Calculations with SevenNet-l3i5, run in SevenNet 0.13.0, are made one candidate at a time to find which of 14 crystals of space group P-4m2 reaches a mean nearest-neighbour distance of 2.0675 Å, within 0.0300 Å.

The table below lists the mean atomic mass of each candidate, which is already known.

| candidate | mean atomic mass (u) |
|---|---|
| Na2Ge2Br3Cl3 | 53.73 |
| Gd2O3 | 72.50 |
| SiGe3 | 61.49 |
| ZrSnO4 | 45.66 |
| TiAlAs2 | 56.17 |
| NbBiO4 | 60.98 |
| YGaN2 | 46.66 |
| DyLuPt2Bi2 | 190.93 |
| Ge3Sn | 84.15 |
| NbVO4 | 34.64 |
| Rb3K3Au2O2 | 79.96 |
| Ga4BiN3 | 66.24 |
| Li2FeTe2 | 64.98 |
| NbVCo3Cu3 | 63.91 |

The choice here is guided by earlier results for crystals of space group P-4m2: a higher mean atomic mass mostly comes with a larger mean nearest-neighbour distance.

1. First in line is SiGe3, with a calculated value of 2.4406 Å.
2. This is too high, so a crystal with a lower mean atomic mass is tried next: NbVO4, whose mean atomic mass is 34.64 u. It gives 2.0190 Å.
3. A linear estimate from the last two results places the target near a mean atomic mass of 37.73 u. The closest remaining candidate is ZrSnO4 (45.66 u), which yields 2.0637 Å.

The result is close enough to 2.0675 Å, so this crystal is the one the search was looking for.